Using SCAN in VASP, we searched for the biaxial strain in the (001) plane at which the volume per atom of GeO2 (rutile) came to 8.958 Å³, within 0.020 Å³. Because runs were possible at -3.6, -2.4, -1.2 and 0 % only, the search was restricted to this set of settings.

The first setting tried was 0 %, and the result was 9.401 Å³. At this point the value was too high. From physics, stretching a crystal usually gives it more volume. Following this, −1.2 % was run next and gave 9.250 Å³. A linear estimate based on the last two runs gave about −3.5 %. The run at the nearest available setting, −3.6 %, gave 8.968 Å³. This was within the tolerance of the target, so the search ended.